Calculations with PBEsol in GPAW 26.7.0 are used to find at which thickness of a film with (10-10) faces the mean nearest-neighbour distance of Ge3C (P6_3mc) comes to 2.1114 Å, within 0.0004 Å. Runs could be performed at 6.2, 9.3, 12.5 and 15.6 Å and at no other settings.

The search begins at 6.2 Å, which gives 2.1047 Å. With the first run placed at the extreme end of the range and its result too low, the search could only move in one direction. 9.3 Å was therefore tried next, giving 2.1063 Å. Going further in the same direction, a run at 12.5 Å gives 2.1113 Å. The result falls within the tolerance, which concluded the search.